We search 14 crystals that contain indium for an elastic constant C33 of 163 GPa, within 7 GPa, calculating one candidate after another with CHGNet 0.3.0 in the chgnet package.

Earlier calculations provide the mean nearest-neighbour distance for every candidate, listed in the following table.

| candidate | mean nearest-neighbour distance (Å) |
|---|---|
| AlIn3N4 (R3m) | 2.0715 |
| GaInN2 (P3m1) | 2.0144 |
| GaIn3N4 (R3m) | 2.0967 |
| GaInAs2 (P3m1) | 2.5436 |
| MnIn2F4 (I4/mmm) | 2.2094 |
| MnIn2FeO6 (P-6m2) | 2.0288 |
| AlInP2 (P3m1) | 2.4240 |
| InP (wurtzite) | 2.5788 |
| InAlSb2 (P3m1) | 2.7477 |
| InAg2SbO5 (P4mm) | 2.1481 |
| TaInO3 (R32) | 2.1100 |
| SrIn2As2 (P6_3/mmc) | 2.8623 |
| In6MoO12 (R-3) | 2.0511 |
| InCuTe2 (I-42d) | 2.6646 |

Among crystals that contain indium, a larger mean nearest-neighbour distance has mostly gone with a lower elastic constant C33 in earlier results. That guides which candidate we try. We start with AlIn3N4: 218 GPa. Too high, which points to a larger mean nearest-neighbour distance. MnIn2F4, at 2.2094 Å, gives 88 GPa. From the last two results, a straight line gives a mean nearest-neighbour distance of about 2.1298 Å. Closest among the rest is InAg2SbO5 at 2.1481 Å, which gives 101 GPa. That is too low, so the next pick has a smaller mean nearest-neighbour distance: GaIn3N4, at 2.0967 Å. It gives 198 GPa. Drawing a line through the last two points, the target sits near a mean nearest-neighbour distance of 2.1152 Å. TaInO3 comes closest with 2.1100 Å and gives 161 GPa. So this crystal is the one we were looking for.